## Finding the biaxial strain in the (001) plane that gives a target volume per atom for BaCu2O2 (I4_1/amd)

Target: volume per atom of BaCu2O2 (I4_1/amd) equal to 16.27 Å³ within 0.03 Å³, varying biaxial strain in the (001) plane. Method PBEsol, code Quantum ESPRESSO 7.5. Only 0, +1, +2 and +3 % can be run, and nothing in between.

I began at 0 % and got 16.14 Å³. Current result: too low. Stretching a crystal usually gives it more volume, so the correction points one way, and +2 % is the next run. It gives 16.50 Å³. A straight line through the last two runs hits the target at about +0.7 %. The nearest available setting is +1 %, which gives 16.29 Å³. That is close enough to 16.27 Å³ to be within the tolerance, so no further runs are needed.